Calculations with PBEsol in Quantum ESPRESSO are used to find the share of Cl replaced by Br that brings the density of KCl (CsCl type) to 2.658 g/cm³ within 0.040 g/cm³. Only the following settings can be evaluated: 0, 25, 50, 75 and 100 %.

A first calculation at 50 % yields 2.859 g/cm³. This is above the target. As a single run does not show in which direction to move, a second run is made at 100 %. It gives 3.278 g/cm³. Using a linear estimate from the last two runs, the target lies at about 26 %. The nearest available setting, 25 %, gives 2.633 g/cm³. The result is close enough to the target, and the search stops after three runs.